Share of W replaced by Ta as a control on the volume per atom of W (bcc)

We ask at which share of W replaced by Ta the volume per atom of W (bcc) reaches 17.35 Å³, within 0.10 Å³, and answer this with calculations using PET-OMAD-S in UPET 0.3.1. Runs are available at 0, 12.5, 50, 87.5 and 100 % and at no other settings.

At 50 %, the first calculation yields 16.52 Å³.

The value lies below the target. One run alone does not reveal the direction, so we try 12.5 % next and obtain 15.90 Å³.

The step takes us away from the target, so the next run goes the opposite way, to 87.5 %, and yields 17.35 Å³.

This meets the target of 17.35 Å³ within the tolerance, so no further runs are needed.

For reference, the table below gives the full sequence of runs described so far.

```
share replaced (%),volume per atom (Å³)
50,16.52
12.5,15.90
87.5,17.35
```